Finding a crystal with a wanted band gap among crystals of space group Immm

Among 10 crystals of space group Immm, we want one with a band gap of 1.31 eV, accepting a deviation of up to 0.06 eV. The candidates are run one by one with PBE in the unnamed plane-wave code.

For each candidate, the mean nearest-neighbour distance is known from previous calculations, as listed below.

| candidate | mean nearest-neighbour distance (Å) |
|---|---|
| HfSn3O8 | 2.09 |
| InSb | 3.06 |
| IrRu2 | 2.70 |
| TbIrSi2 | 2.55 |
| Mg3Cd2O5 | 2.16 |
| HfTiSi2O8 | 1.85 |
| HfGe3O8 | 1.93 |
| YSc2In2N5 | 2.29 |
| Mn2Ru3 | 2.61 |
| HfSi3O8 | 1.82 |

A useful guide comes from earlier results for crystals of space group Immm: where the mean nearest-neighbour distance is larger, the band gap is mostly smaller.

We started with HfSi3O8, which gives 3.63 eV. Too high. We therefore moved to a larger mean nearest-neighbour distance and took IrRu2, with 2.70 Å. It yields 0.00 eV. The last two results define a straight line that reaches the target at a mean nearest-neighbour distance of about 2.38 Å. Among those left, YSc2In2N5 is closest (2.29 Å), and its result is 1.03 eV. A linear estimate from the two most recent results gives a mean nearest-neighbour distance of about 2.18 Å. The nearest remaining crystal is Mg3Cd2O5, with 2.16 Å, and it gives 1.32 eV. We stop with Mg3Cd2O5, whose result of 1.32 eV is close enough to 1.31 eV. It took four runs.